## Finding the biaxial strain in the (100) plane that gives Cu2HgGeS4 (I-42m) a specified mean nearest-neighbour distance

The task is to find the biaxial strain in the (100) plane at which the mean nearest-neighbour distance of Cu2HgGeS4 (I-42m) reaches 2.290 Å, within 0.001 Å. This is answered by calculations with r2SCAN+D3(BJ)-ATM+SOC in the unnamed plane-wave code. Only the settings -2, -1, 0, +1 and +2 % are available for the runs.

The search begins at 0 %, where the result is 2.295 Å.

With the value too high, the choice of the next setting follows from physics: stretching a crystal usually moves its atoms apart. The run at -1 % gives 2.290 Å. The target is reached at -1 %, where the result is 2.290 Å. This required two runs.